Among 12 crystals of space group Imma, we seek a crystal whose volume per atom equals 13.702 Å³ to within 0.600 Å³. Candidates are calculated one after the other with SevenNet-l3i5, using SevenNet 0.13.0.

The table below gives the known mean atomic mass of every candidate.

```
candidate	mean atomic mass (u)
MgZnNi	49.5
TiCoIr	99.7
BaZrPb2Se7	108.7
LaLuCl2O2	69.5
LaAg2	118.2
LaAlO3	42.8
SrAg2	101.1
Y2ZrHfO7	50.9
MgZnPd	65.4
CdAl2O4	32.9
NaSnS2	51.5
MgZnPt	94.9
```

Among crystals of space group Imma, a higher mean atomic mass has mostly gone with a larger volume per atom in earlier results, and the choice is made accordingly.

1. For NaSnS2, the first candidate, the calculation gives 22.415 Å³.
2. The result exceeds the target. The next candidate is therefore CdAl2O4, whose mean atomic mass is lower at 32.9 u. Its result is 10.952 Å³.
3. A straight line through the last two results places the target at a mean atomic mass of about 37.4 u. Of the remaining candidates, LaAlO3 comes nearest (42.8 u), and it gives 11.146 Å³.
4. The result falls short of the target. The next candidate is therefore Y2ZrHfO7, whose mean atomic mass is higher at 50.9 u. Its result is 13.404 Å³.

This crystal is therefore the one sought, and the search ends.